**Searching among sheets that contain hafnium for a crystal with a prescribed work function**

In this protocol the work function of 16 sheets that contain hafnium is calculated one crystal after the other with PBEsol in GPAW until one of them reaches 4.564 eV within 0.040 eV. The starting point is the mean nearest-neighbour distance of the candidates, taken from earlier calculations and given in the following table.

```
candidate      mean nearest-neighbour distance (Å)
HfMo2S6                                      2.434
HfNbTe4                                      2.805
ZrHfTe2S2                                    2.648
HfVTe4                                       2.745
Hf2TeSeS2                                    2.602
Hf2MoSnS8                                    2.481
HfVO4                                        1.974
Hf2VS6                                       2.443
HfTeSe                                       2.723
HfSn2Te4SeS                                  2.730
Hf2TeSe2S                                    2.621
Zr2Hf2Te3SeS4                                2.628
HfNbSe4                                      2.607
HfWSe4                                       2.572
HfGe3Se6S2                                   2.526
Hf3Te3SeS2                                   2.647
```

For sheets that contain hafnium, earlier results indicate that a larger mean nearest-neighbour distance mostly comes with a smaller work function, so the next candidate is picked accordingly.

1. For HfTeSe, with which the search opens, the result is 4.843 eV.
2. This is too high, so the next candidate should have a larger mean nearest-neighbour distance. We choose HfNbTe4, whose mean nearest-neighbour distance is 2.805 Å, and obtain 4.586 eV.

This lies within the tolerance around the target of 4.564 eV, so this crystal is the one sought, found after two runs.